A series of CHGNet 0.3.0 calculations in the chgnet package was undertaken to establish the pressure at which the density of AlNi (CsCl type) lies within 0.02 g/cm³ of 6.01 g/cm³. Runs are possible at 0, 2.5, 5 and 10 GPa and at no other settings.

The initial run was made at 0 GPa and produced 5.92 g/cm³. It is established that pressure raises the density. Given that the value so far is too low, the next setting to examine is 2.5 GPa, and its result is 6.01 g/cm³. The search is therefore complete, having required two runs in total.